# Finding a target density of states near the Fermi level among crystals that contain platinum

We look for a density of states near the Fermi level of 0.27 states/eV per atom, within 0.03 states/eV per atom, among 13 crystals that contain platinum. Each candidate is calculated in turn with PBE in VASP 6.6.1.

The table below collects the mean nearest-neighbour distance for every candidate, as found in earlier calculations.

```
candidate	mean nearest-neighbour distance (Å)
NiAg2Pt (P3m1)	2.6819
TiPtSi2 (P4/mmm)	2.6763
CoPtSiGe (Pmc2_1)	2.3287
GaPt3 (Cu3Au type)	2.7869
AlNiPt (P3m1)	2.4902
NiAgPt2 (P4/mmm)	2.7578
Ga3Pt2Sn (R3m)	2.6131
Pt3IrSi3Ge (Pm)	2.4332
Al3Ni3CuPt (P4mm)	2.5055
Al2AgPtRu2 (P4mm)	2.6354
TaPtRu2 (Heusler)	2.7161
MgPtSb (half-Heusler)	2.7500
MnPtSi (half-Heusler)	2.5149
```

In previous results for crystals that contain platinum, the density of states near the Fermi level is mostly higher when the mean nearest-neighbour distance is larger. That trend guides which candidate to try.

For GaPt3, the first candidate, the result is 0.68 states/eV per atom.

Too high, so a smaller mean nearest-neighbour distance is wanted next. Ga3Pt2Sn, with 2.6131 Å, gives 0.39 states/eV per atom.

A linear estimate through the last two points gives a mean nearest-neighbour distance of about 2.5412 Å. The remaining crystal closest to that is MnPtSi, at 2.5149 Å. It comes out at 0.43 states/eV per atom.

Contrary to the rule of thumb, MnPtSi lands further from the target. The mean nearest-neighbour distance is clearly not all that counts. We continue. Since the value lies above the target, we take Pt3IrSi3Ge, whose mean nearest-neighbour distance is smaller at 2.4332 Å. Its result is 0.26 states/eV per atom.

Since this lies within the tolerance, the search ends with this crystal.